We run VASP 6.6.1 with AM05 on AlAgTe2 (I-42d) and change the biaxial strain in the (110) plane until the volume per atom lands on 29.97 Å³, within 0.05 Å³. The settings we can actually compute are -1.6, -0.8, 0, +0.8 and +1.6 %, and that is the full list.

At 0 %, our first calculation gives 30.21 Å³.

Right now we are too high. Here the physics helps: stretching a crystal usually gives it more volume. That points us to -1.6 %, which gives 29.67 Å³.

Fitting a straight line to the last two results, we land at roughly -0.71 %. The closest setting is -0.8 %, and there we get 29.94 Å³.

That is within the tolerance, so we stop here after three runs.

The table below lists every run from above, in the order we ran them.

| strain (%) | volume per atom (Å³) |
|---|---|
| 0 | 30.21 |
| -1.6 | 29.67 |
| -0.8 | 29.94 |